For Al2O3 (R-3c), we search for the pressure that brings the minimum direct gap to 6.563 eV within 0.050 eV. Each run is a vdW-DF-C09 calculation in SIESTA 5.4.2. For this question the available settings are 0, 5, 10, 15 and 20 GPa. Intermediate values cannot be run.

At 0 GPa, the first calculation gives 5.856 eV.
Because the first run already sat at the end of the range and came out too low, every remaining setting lies on one side of it. We therefore continued with 5 GPa and obtained 6.111 eV.
Following a straight line through the last two runs leads to roughly 13.9 GPa. The closest available setting, 15 GPa, yields 6.577 eV.
Since this is within the tolerance, we stop here.